Locating a required effective electron mass among crystals that contain oxygen

This experiment searches 13 crystals that contain oxygen for an effective electron mass of 0.37 mₑ, with a tolerance of 0.03 mₑ. The effective electron mass of each candidate is obtained separately with MS2 in VASP 6.6.1. Earlier calculations give the following values of minimum direct gap for the candidates.

```
candidate  structure  minimum direct gap (eV)
SrCaSn2O6     P4/mmm                     2.89
HfO2        fluorite                     4.00
Sc2AlBiO6         R3                     2.78
Li2TaNbO6       P4/m                     2.59
SrBi2O6        P-31m                     1.77
HfGeO4          Cmmm                     1.89
SnO2          rutile                     1.39
TiO2          P6_222                     3.81
LaLuMgO4        I4mm                     3.18
KAs4IO6       P6/mmm                     3.28
InGaZnO4         R3m                     1.33
BaCaZr2O6      I-42m                     4.04
SiGe2SnO8       C2/m                     2.19
```

Among crystals that contain oxygen, earlier calculations indicate that a larger minimum direct gap usually goes with a larger effective electron mass, and the search is guided accordingly.

1. The calculation of HfO2, as first candidate, yields 0.82 mₑ.
2. Above target. Next: Sc2AlBiO6, smaller minimum direct gap (2.78 eV). Result: 0.84 mₑ.
3. The result for Sc2AlBiO6 moved away from the target, contrary to the working rule, so the minimum direct gap is not all that counts. The search continues. Since the value lies above the target, SnO2 is chosen for its smaller minimum direct gap of 1.39 eV. Its result is 0.19 mₑ.
4. Joining the two latest results by a straight line places the target near a minimum direct gap of 1.77 eV. SrBi2O6, with 1.77 eV, is the nearest remaining candidate and yields 0.39 mₑ.

This crystal meets the target of 0.37 mₑ, which concludes the search after four runs.